Among 12 crystals that contain ruthenium, one with a density of states near the Fermi level within 0.05 states/eV per atom of 1.16 states/eV per atom is sought. Calculations with TPSS in VASP are run for one candidate at a time. For each candidate, the mean nearest-neighbour distance is already known from earlier calculations:

```
candidate         structure  mean nearest-neighbour distance (Å)
CaRu2As2             I4/mmm                               2.5914
TaRuPb2O6            P4/mmm                               2.1296
NbRu3Si2             P4/mmm                               2.5442
RuSnAs2                 R3m                               2.4576
Ti2RuMo2             I4/mmm                               2.6627
TiRuBi2O6              C2/m                               2.0471
IrRu              CsCl type                               2.6673
VRu               CsCl type                               2.5869
TaRu3Si2             P4/mmm                               2.5445
SrRuO3     cubic perovskite                               2.1464
CoRuSi2              P4/mmm                               2.4378
TaRu              CsCl type                               2.7346
```

Earlier results for crystals that contain ruthenium show that those with a larger mean nearest-neighbour distance mostly have a higher density of states near the Fermi level. This guides the choice of candidates.

The first candidate is VRu, and its density of states near the Fermi level comes out as 1.56 states/eV per atom.

That is too high, so a crystal with a smaller mean nearest-neighbour distance comes next: CoRuSi2, with 2.4378 Å. It gives 0.44 states/eV per atom.

A linear estimate from the last two results gives a mean nearest-neighbour distance of about 2.5337 Å. With 2.5442 Å, NbRu3Si2 is the closest of the remaining crystals, and it yields 0.53 states/eV per atom.

Too low. The search turns to TaRu3Si2, whose mean nearest-neighbour distance of 2.5445 Å is larger, and finds 0.54 states/eV per atom.

No crystal was found. The search rule, together with the values computed so far, places the wanted mean nearest-neighbour distance between 2.5445 Å and 2.5869 Å. None of the candidates not yet computed lies in this window. For reference, the nearest result was that of VRu: 1.56 states/eV per atom.